For ZrHfCl8 (P2), we search for the pressure that gives a band gap of 4.13 eV within 0.04 eV, calculating each setting with HSE06 in VASP. We did not relax the structures again, since they had already been relaxed with PBE+D3(BJ). Keep in mind that calculations are available only at 0, 2, 4 and 8 GPa, so the answer has to be one of these settings.

The calculation at 0 GPa comes out at 4.89 eV. Result of the first run, at an extreme setting: too high. Settings on one side are therefore excluded, and 4 GPa is run next. It gives 4.43 eV. Drawing a straight line through the last two results, we expect the target at about 6.6 GPa. The nearest setting we can use is 8 GPa, and it gives 4.13 eV. This meets the target of 4.13 eV within the tolerance, so no further runs are needed.